Using rev-vdW-DF2 in Quantum ESPRESSO, we searched for the biaxial strain in the (0001) plane that brings the density of states near the Fermi level of TiMo3Te5Se3 (P3m1) to 0.291 states/eV per atom, with a tolerance of 0.006 states/eV per atom. The calculations could only be carried out at -3, -1.5, 0, +1.5 and +3 %, so the answer has to be read from these settings.

The search opened with a run at 0 %, which gave 0.303 states/eV per atom.

Since the value was above the target and one run alone gave no indication of direction, we tried -1.5 % next and obtained 0.344 states/eV per atom.

The last step went the wrong way, so we moved to the other side, to +1.5 %, which gave 0.275 states/eV per atom.

The settings 0 % and +1.5 % are neighbours, and the target of 0.291 states/eV per atom lies between their results, yet both miss it by more than the tolerance allows. The closest result came from 0 %, at 0.303 states/eV per atom, and a linear interpolation suggests the target would be reached at about +0.6 %.

The table below lists all runs described so far, in the order in which they were made.

| strain (%) | DOS within 0.4 eV of the Fermi level (states/eV per atom) |
|---|---|
| 0 | 0.303 |
| -1.5 | 0.344 |
| 1.5 | 0.275 |